**Sb2S3 (sheet): choosing the share of Sb replaced by Cd to obtain a given maximum gap near the Fermi level**

We seek the share of Sb replaced by Cd at which Sb2S3 (sheet) attains a maximum gap near the Fermi level of 0.751 eV, within 0.020 eV, using PBE calculations in GPAW. Calculations are, however, available only at 0, 8.33, 12.5 and 25 %, so the answer must be drawn from these settings alone.

A first calculation at 12.5 % produces 1.078 eV. As the value is above the target and the direction is not yet known, a second point is taken at 8.33 %, giving 1.188 eV. A straight line through the last two runs reaches the target at about 24.9 %. The nearest available setting is 25 %, which gives 0.740 eV. This agrees with the target of 0.751 eV to within the tolerance, and the search ends after three runs.